# A search among crystals that contain boron for a given elastic constant C11

Target: an elastic constant C11 of 89 GPa, within 10 GPa. Candidates: 13 crystals that contain boron. Method: PET-OMAD-S in UPET, one candidate per run.

Earlier calculations give the formation energy of each candidate:

```
candidate         formation energy (eV/atom)
MgSc3B8 (P6/mmm)                      -0.697
AlBP2 (R3m)                           -0.219
YB6 (Pm-3m)                           -0.402
TaB2 (P6/mmm)                         -0.719
AlGaBN3 (P3m1)                        -0.841
Al5BPN5 (P3m1)                        -1.263
Ga5BSb2N4 (P3m1)                      -0.202
B3P2N (P3m1)                          -0.310
InBSbP (R3m)                           0.109
In2B2Sb3P (P3m1)                       0.276
InB3P4 (R3m)                          -0.155
HfTiB2 (R-3m)                         -0.362
GaInB2N4 (R3m)                        -0.266
```

For crystals that contain boron, formation energy and elastic constant C11 mostly move in opposite directions in earlier results. A higher formation energy therefore suggests a lower elastic constant C11. First, InBSbP: the elastic constant C11 is 134 GPa. Since the value is too high, we try In2B2Sb3P. Its formation energy of 0.276 eV/atom is higher. The result is 94 GPa. This is the crystal sought. In total, two runs were made.